# Matching a wanted density within crystals of two elements

This search looks among 12 crystals of two elements for one whose density equals 5.08 g/cm³, within 0.30 g/cm³. Candidates are calculated one after the other with PBE in the unnamed code. Each candidate's mean atomic mass is already known. The table below lists these values.

```json
[
  {"candidate": "Y3F2 (Pmmm)", "mean atomic mass (u)": 60.9},
  {"candidate": "Ta2N (P1)", "mean atomic mass (u)": 125.3},
  {"candidate": "ScSi5 (P-4m2)", "mean atomic mass (u)": 30.9},
  {"candidate": "Mo2Sn (Immm)", "mean atomic mass (u)": 103.5},
  {"candidate": "As3Se2 (R-3c)", "mean atomic mass (u)": 76.5},
  {"candidate": "TlBr (CsCl type)", "mean atomic mass (u)": 142.1},
  {"candidate": "IrSe (rock salt)", "mean atomic mass (u)": 135.6},
  {"candidate": "CeC (zinc blende)", "mean atomic mass (u)": 76.1},
  {"candidate": "SnCl (I-4m2)", "mean atomic mass (u)": 77.1},
  {"candidate": "Ni3I (Cu3Au type)", "mean atomic mass (u)": 75.7},
  {"candidate": "CsRe (CsCl type)", "mean atomic mass (u)": 159.6},
  {"candidate": "NbP (wurtzite)", "mean atomic mass (u)": 61.9}
]
```

Earlier results for crystals of two elements show that those with a higher mean atomic mass mostly have a higher density. The next candidate is chosen with this in mind.

The first crystal to be calculated is Ni3I, and the result is 9.04 g/cm³.

The result is above the target. The search therefore moves to a crystal with a lower mean atomic mass, ScSi5 (30.9 u), which gives 2.26 g/cm³.

By a straight line through the two latest results, the target lies near a mean atomic mass of 49.5 u. So next is Y3F2, at 60.9 u: 4.33 g/cm³.

Since the value is too low, a candidate with a higher mean atomic mass is chosen next. This is NbP, whose mean atomic mass is 61.9 u, and its result is 5.22 g/cm³.

With this result inside the tolerance, the crystal is identified, and the workflow stops after four runs.